Adjusting the pressure to bring NaMnPO4 (Pnma) to a target mean nearest-neighbour distance

Search for the pressure that brings the mean nearest-neighbour distance of NaMnPO4 (Pnma) to 1.717 Å, within 0.002 Å, using r2SCAN calculations in the unnamed code. Only 0, 3, 6, 9 and 12 GPa can be run, and nothing else is available.

Run 1, at 0 GPa, gives 1.736 Å. As the value is too high and pressure usually brings the atoms closer together, the search moves to 6 GPa. This gives 1.716 Å.

Inside the tolerance, so search finished. Total: two runs. The runs, interpolated, would give exactly 1.717 Å at about 5.70 GPa.